Which of 12 crystals with the Heusler structure had a mean nearest-neighbour distance of 2.425 Å, within 0.010 Å? We calculated one candidate after another with r2SCAN in the unnamed plane-wave code. Each candidate's mean atomic mass, known beforehand, is listed here.

```
candidate,mean atomic mass (u)
Ni2AuSn,108
AlRu2Mo,81
TiTaNb2,104
MnPd2Ge,85
LaInAg2,117
CrCo2Si,49
AlNi2Mo,60
Zn2AuPd,109
Al2CoAg,55
TiFe2Sn,70
MnGaNi2,61
LiNi2Sn,61
```

The choice was guided by earlier results for crystals with the Heusler structure: a higher mean atomic mass mostly went with a larger mean nearest-neighbour distance.

We started with LiNi2Sn, which gave 2.573 Å. The value exceeded the target, so we moved to a lower mean atomic mass and took CrCo2Si (49 u), which gave 2.420 Å. This was the crystal the search had been looking for, found after two runs.